At which share of Sn replaced by Ge does the density of SiSn (C2/m) come to 4.128 g/cm³, within 0.030 g/cm³? This is determined by calculations with PBEsol in VASP. Runs can only be made at the following settings: 0, 25, 50, 75 and 100 %.

The first run, at 25 %, gives 4.410 g/cm³. The result lies above the target. A second run at 75 % is made to find the direction and yields 4.124 g/cm³. That meets the target of 4.128 g/cm³ within the set tolerance, so no further runs are needed.